Question: at which biaxial strain in the (001) plane does the strain normal to the plane of WO3 (ReO3 type) come to 0.139 %, within 0.030 %? I answer it with PBE calculations in Quantum ESPRESSO 7.5. My choice is limited to -2, -1, +1 and +2 %.

First run, at +1 %: -0.143 %. I need to correct a value that is too low. Given that a crystal that is stretched in a plane usually gets thinner across it, the setting to try is -2 %. It yields 0.293 %. Drawing a straight line through the last two results, I expect the target at about -0.9 %. At -1 %, the nearest setting, the result is 0.142 %. This result is within the tolerance, so no further runs are needed.